This study searches for the biaxial strain in the (0001) plane that brings the volume per atom of Hf2CN (R-3m) to 11.753 Å³, to within 0.020 Å³, using PBEsol calculations in VASP. Only the settings -1, -0.5, 0, +0.5 and +1 % were available for the runs.

We start at 0 %, where the calculation yields 11.796 Å³.
At this point the result is too high. It is known that stretching a crystal usually gives it more volume. This points the search toward −1 %, where the value is 11.633 Å³.
The target lies between the results at −1 % and 0 %, so the next run is at −0.5 %, between the two. It gives 11.714 Å³.
Both neighbouring settings, −0.5 % and 0 %, miss the tolerance, although the target of 11.753 Å³ lies between their results. The search therefore reports −0.5 % as the closest, with 11.714 Å³. Interpolating linearly between the two results gives an estimate of about −0.26 %.